Out of 13 crystals of two elements, we look for one with a band gap of 4.8 eV, within 0.2 eV, and compute the band gap one candidate at a time with r2SCAN+D3(BJ) in the unnamed plane-wave code. The geometry comes from another method: we relax each crystal structure with PBEsol before computing anything else. Here is the mean atomic mass for all the candidates, known before we begin:

| candidate | mean atomic mass (u) |
|---|---|
| Sn3N4 (Fd-3m) | 59 |
| Hf3N4 (Fd-3m) | 84 |
| Si3N4 (I-43d) | 20 |
| Zr3N4 (Fd-3m) | 47 |
| Ta2O5 (Pmmn) | 63 |
| ErHf (WC type) | 173 |
| TbAl4 (Imma) | 53 |
| Si3N4 (Fd-3m) | 20 |
| Ge3N4 (P6_3/m) | 39 |
| Ge3N4 (Fd-3m) | 39 |
| Nb2O5 (Pmmn) | 38 |
| Ge3N4 (I-43d) | 39 |
| ErNb (WC type) | 130 |

We lean on a trend from earlier results. In crystals of two elements, the ones with a higher mean atomic mass mostly show a smaller band gap, and that tells us where to look.

We begin with Sn3N4 and get 0.9 eV. That lands too low. We choose Si3N4 (I-43d), which has a lower mean atomic mass of 20 u, and get 4.7 eV. That is the one we want, so we stop the search after two runs.